Share of P replaced by Sb as a means of setting the mean nearest-neighbour distance of Mg6AsP3 (R-3m)

At what share of P replaced by Sb does the mean nearest-neighbour distance of Mg6AsP3 (R-3m) reach 2.61 Å, within 0.01 Å? We answer this with PBEsol calculations in VASP. Runs are limited to 0, 33.3, 66.7 and 100 %, and no intermediate settings are available.

The initial calculation at 100 % yields 2.73 Å. At the extreme setting used first, the value was too high. Settings on one side are therefore the only ones left, and 33.3 % was tried next. It gave 2.61 Å. The result is within the tolerance of the target value, so no further runs are needed.